We look for the biaxial strain in the (10-10) plane at which AlIn2Cu3O6 (P-3m1) has an in-plane stress of 1.52 GPa, within 0.30 GPa, and run SevenNet-l3i5 calculations in SevenNet to find it. Runs exist only at the following settings: -1, -0.5, +0.5 and +1 %.

A first run at -0.5 % returns -1.40 GPa. Because the value is too low and more stretching needs more tensile stress, the search chooses +0.5 % next. That run returns 1.37 GPa. The target, 1.52 GPa, is reached within the tolerance, and the search stops.